### Finding the biaxial strain in the (0001) plane at which Al2O3 (R-3c) reaches a target minimum direct gap

For Al2O3 (R-3c), which biaxial strain in the (0001) plane brings the minimum direct gap to 5.97 eV? We accept a result within 0.05 eV. Calculations are done with PBE, using Quantum ESPRESSO. The available settings are -2, -1, 0, +1 and +2 %. No other values can be run.

At +2 %, the first run gives 5.38 eV.

As the first run was made at an end of the range and fell short, there is just one direction left to explore. Trying 0 % gives 5.97 eV.

Close enough. The search stops after two runs.